Which of 10 crystals that contain lithium has a maximum zone-centre phonon frequency without LO shift of 208 cm⁻¹, within 20 cm⁻¹? The maximum zone-centre phonon frequency without LO shift is calculated with PBEsol in VASP, one candidate at a time. The mean atomic mass is already known for each candidate:

| candidate | structure | mean atomic mass (u) |
|---|---|---|
| LiAsCl6 | R-3 | 37 |
| LiGa2Sn | Heusler | 66 |
| Cs2LiBiCl6 | Fm-3m | 69 |
| Li2InCd | F-43m | 60 |
| Li8SnO6 | P6_3cm | 18 |
| Li2YInO4 | I-4m2 | 35 |
| LiGePO4 | I-4 | 25 |
| Li2MgCd | P6_3/mmc | 38 |
| Cs2LiSbI6 | Fm-3m | 116 |
| Li2AlIn | Heusler | 39 |

The choice among crystals that contain lithium is guided by earlier results. Within crystals that contain lithium, a higher mean atomic mass mostly comes with a lower maximum zone-centre phonon frequency without LO shift.

For Li2InCd, the first candidate, the maximum zone-centre phonon frequency without LO shift comes out as 320 cm⁻¹. Too high, so the search moves to a higher mean atomic mass. Cs2LiBiCl6, with 69 u, gives 273 cm⁻¹. The result exceeds the target. Cs2LiSbI6, whose mean atomic mass is higher at 116 u, follows and gives 202 cm⁻¹. This crystal satisfies the target, and no further candidates are needed.